We searched 11 films that contain oxygen for a crystal whose electron affinity equals 3.2 eV to within 0.1 eV, calculating one candidate at a time with LDA in VASP 6.6.1. Before the properties were calculated, each structure had been relaxed at the r2SCAN level. For each candidate, the band gap was already available from earlier calculations and is listed here.

```
candidate       crystal structure    film  band gap (eV)
YAsO4(110)               I4_1/amd  10.0 Å           3.51
AuO(001)                     C2/c   5.1 Å           0.17
HfO2(001)                  P2_1/c  10.5 Å           4.06
LaCO(010)                    C2/m   7.9 Å           2.71
BaWO4(001)                 I4_1/a   9.4 Å           4.43
Ge2SnO6(001)                 C2/c   7.9 Å           1.00
ThGeO4(001)                I4_1/a   5.7 Å           3.67
TiGeO4(100)               P-42_1m   9.1 Å           1.94
SnSiO4(110)                C222_1  15.4 Å           2.56
Na2HfZnO4(010)               C2/m   7.8 Å           1.55
Sr2TiSnO6(100)               I4/m  11.2 Å           2.67
```

Candidates were selected using the trend found earlier for films that contain oxygen: a larger band gap mostly came with a smaller electron affinity. The initial candidate, Ge2SnO6(001), gave an electron affinity of 6.5 eV. As the last result was too high, the search moved to a larger band gap and took ThGeO4(001) (3.67 eV), giving 3.2 eV. This value agreed with the target of 3.2 eV within the tolerance, and the crystal was taken as the one sought.